The lattice parameter c of GaIn3AsP3 (Cm) should come to 7.56 Å, within 0.02 Å. I search over the share of In replaced by Al, with r2SCAN in the unnamed code. Runs are possible at 0, 33.3, 50, 83.3 and 100 % only.

I start at 33.3 %. It gives 7.78 Å. Too high. One run does not show which way to go, so I try 83.3 %. It gives 7.57 Å. That is within the tolerance, so I stop here.